Here we search for the thickness of a hydrogen-capped film with (111) faces that gives C (diamond) a minimum direct gap of 8.573 eV, with a tolerance of 0.030 eV, by running non-SCC DFTB+LJ calculations in DFTB+ 25.1. Runs are available at 6.2, 8.2, 10.3 and 12.3 Å and at no other settings.

Starting at 10.3 Å, the calculation returns 8.098 eV.

This falls short of the target. To find out which way to move, we make a second run at 6.2 Å, which gives 8.565 eV.

This result is close enough to the target, so the search stops after two runs.